### The effective electron mass of crystals of space group P3m1 and the search for a target value

We searched 10 crystals of space group P3m1 for one with an effective electron mass of 0.938 mₑ, within 0.030 mₑ. Each candidate was calculated in turn with LDA in PySCF. The structures used here had been relaxed with PBEsol.

Earlier calculations give the minimum direct gap of every candidate. These values are listed below.

| candidate | minimum direct gap (eV) |
|---|---|
| Al2InAs3 | 0.69 |
| Sc2AlGaN4 | 2.80 |
| LaScO3 | 3.68 |
| Al2InAsP2 | 1.48 |
| Al2InSb3 | 0.50 |
| AlBP2 | 1.24 |
| AlGaIn2N4 | 0.52 |
| La2LuYO6 | 3.55 |
| B3Sb2P | 1.07 |
| Al3AsP2 | 2.30 |

Earlier results for crystals of space group P3m1 show that those with a larger minimum direct gap mostly have a larger effective electron mass. We used this to guide the choice.

The first calculation, for B3Sb2P, gives 0.345 mₑ. To raise the result, we chose Sc2AlGaN4, whose minimum direct gap is larger (2.80 eV). This gives 0.302 mₑ. For Sc2AlGaN4, the value went the wrong way. The minimum direct gap alone does not decide the result. To raise the result, we chose LaScO3, whose minimum direct gap is larger (3.68 eV). This gives 0.948 mₑ. This crystal meets the target of 0.938 mₑ, and the search ends.